Which of 11 crystals that contain aluminium has a band gap of 1.2 eV, within 0.1 eV? The band gap is calculated for one candidate at a time with rev-vdW-DF2 in CP2K 2026.2.

Earlier calculations provide these values of the mean nearest-neighbour distance:

| candidate | mean nearest-neighbour distance (Å) |
|---|---|
| LiAlO2 (R-3m) | 1.9724 |
| NbAlP2Cl2 (P2/m) | 2.4908 |
| AlGaSbAs (R3m) | 2.5440 |
| AlSb (zinc blende) | 2.6971 |
| Al3SbAsP (P3m1) | 2.4686 |
| AlGa3As2P2 (Pm) | 2.4078 |
| Al5As3P2 (R3m) | 2.4231 |
| AlCuIr (half-Heusler) | 2.4640 |
| Al2In2SbP3 (Cmm2) | 2.4938 |
| AlBN2 (R3m) | 1.6511 |
| NbAlAs2Cl2 (P2/m) | 2.5562 |

Among crystals that contain aluminium, those with a larger mean nearest-neighbour distance mostly have a smaller band gap. The search uses this as a guide. Starting with LiAlO2 gives 6.3 eV. Too high. AlSb is chosen next for its larger mean nearest-neighbour distance of 2.6971 Å. The result is 1.2 eV. That is close enough to 1.2 eV. This crystal is the one looked for.